**Dependence of the band gap of HfS2 (CdI2 type) on the share of S replaced by Se**

At which share of S replaced by Se does the band gap of HfS2 (CdI2 type) come to 0.380 eV, within 0.020 eV? I answered this with calculations using PBE+D3(BJ) in VASP. Only 0, 12.5, 50, 75 and 100 % can be used as settings.

A first run at 0 % results in 0.861 eV. First run: an extreme setting, and the value is too high. There is nothing further out in that direction, so the search moves the other way. 50 % gives 0.389 eV. This is within the tolerance of the target, so I stopped the search here.